For SrH2 (Pnma), the biaxial strain in the (001) plane is sought at which the minimum direct gap equals 4.087 eV within a tolerance of 0.005 eV. The minimum direct gap is calculated with TPSS using Quantum ESPRESSO 7.5. Prior to these calculations, the structures had been relaxed with PBE. Calculations are available only at -3.6, -2.4, -1.2 and 0 %.

The first run, at 0 %, gives 4.194 eV. A value that is too high at the very edge of the range leaves only one direction open. Accordingly, -1.2 % is tried next, with a result of 4.183 eV.

The result approached the target without reaching it, so the search continues in the same direction. At -3.6 % the value is 4.087 eV. The result meets the target of 4.087 eV within the tolerance, so the search stops after three runs.